To find which of 11 crystals that contain zirconium has a maximum zone-centre phonon frequency without LO shift of 232.2 cm⁻¹ within 30.0 cm⁻¹, calculations with PBEsol in VASP 6.6.1 were carried out candidate by candidate. The mean nearest-neighbour distance of each candidate, as known from earlier calculations, is listed in the following table.

| candidate | mean nearest-neighbour distance (Å) |
|---|---|
| ZrHf2O6 (C222) | 1.939 |
| Rb2ZrCl6 (Fm-3m) | 2.705 |
| ZrTiO4 (P-4m2) | 1.986 |
| Zr3Sn (Pm-3n) | 2.867 |
| ZrO2 (P3_121) | 1.956 |
| Zr2Ag (I4/mmm) | 2.988 |
| ZrCoAs (half-Heusler) | 2.498 |
| ZrTaSi2 (P4/mmm) | 2.598 |
| MgZrTlIr (F-43m) | 2.859 |
| ZrHfSO3 (Pmm2) | 2.093 |
| BaZr2SnO6 (P4/mmm) | 2.246 |

The selection was guided by earlier results for crystals that contain zirconium, in which a larger mean nearest-neighbour distance is mostly accompanied by a lower maximum zone-centre phonon frequency without LO shift.

A value of 951.4 cm⁻¹ was obtained for the first candidate, ZrHf2O6. A crystal with a larger mean nearest-neighbour distance was needed after this high value, and Zr2Ag, at 2.988 Å, was calculated, giving 199.2 cm⁻¹. A straight line through the last two results places the target at a mean nearest-neighbour distance of about 2.942 Å. Of the remaining candidates, Zr3Sn comes nearest (2.867 Å), and it gave 233.5 cm⁻¹. This crystal was therefore identified as the one sought, after three runs.